Using the unnamed code and HSE06, we search for the volume per atom at which HfN (zinc blende) reaches a pressure of -12.5 GPa within 1.0 GPa. Calculations are available only at the following settings: 13.905, 14.496, 14.793 and 15.681 Å³.

To start, we try 14.496 Å³, which gives 2.1 GPa. So far the result is too high. We know that a smaller volume means a higher pressure. Following that, the next run uses 15.681 Å³ and yields -12.3 GPa. Here the result meets the target within the tolerance, and the search is complete after two runs.